**Crystals of three elements: screening by reflectance at 589 nm**

Search among 10 crystals of three elements for one with a reflectance at 589 nm of 43.12 %, with a tolerance of 2.00 %. The reflectance at 589 nm of each candidate is calculated in turn, with SCAN in VASP. The table below collects the band gap of each candidate, known from previous calculations.

```
candidate	band gap (eV)
AgGaS2 (I-42d)	1.4
Mg7CdSi4 (P-43m)	0.0
FeRuSi4 (P4/mmm)	0.0
CdSiAs2 (I-42d)	1.0
LaAlO3 (R-3c)	4.5
MgSiAs2 (I-42d)	1.5
MgCd7Si4 (P-43m)	0.0
Mg3Cd5Si4 (P-43m)	0.0
ScB3N4 (P-43m)	3.3
Ca2GeO4 (I4/mmm)	3.8
```

Previous data on crystals of three elements link a larger band gap to a lower reflectance at 589 nm in most cases, and that steers which candidate comes next.

Mg3Cd5Si4 is calculated first and gives 53.55 %.

The result lies above the target, so the search moves to a larger band gap. CdSiAs2, at 1.0 eV, gives 41.22 %.

Found it. This crystal meets the tolerance after two runs.